Here the aim is to find, among 10 crystals that contain tin, one with a density of 5.749 g/cm³, within 0.100 g/cm³. The calculations use PBEsol in VASP and cover one candidate at a time.

The table lists each candidate with its mean atomic mass, which is already known.

```
candidate,structure,mean atomic mass (u)
Zn2CdSnO4,Imm2,53.23
BaPtSn,P2_13,150.37
CdCu2SnTe4,Ama2,108.58
Hf2Cd3SnO9,P3m1,63.79
Mg2SiSnN4,I-42m,31.43
SnSiO4,P321,35.13
SiGe4Sn,P3m1,72.89
Li2SnO3,Cmc2_1,30.10
Sn4PbS5,I4/mmm,84.23
Sn3O4,P4_2/mbc,60.02
```

The choice is guided by earlier results. For crystals that contain tin, those with a higher mean atomic mass mostly show a higher density.

The search starts with BaPtSn. It gives 8.448 g/cm³. This is too high. So the next candidate should have a lower mean atomic mass. It is SiGe4Sn, with a mean atomic mass of 72.89 u. It gives 5.014 g/cm³. On a straight line through the last two points, the target lies at a mean atomic mass of about 89.47 u. Sn4PbS5, with 84.23 u, is nearest among those left. Its result is 5.817 g/cm³. This is the crystal that was looked for. The search ends here.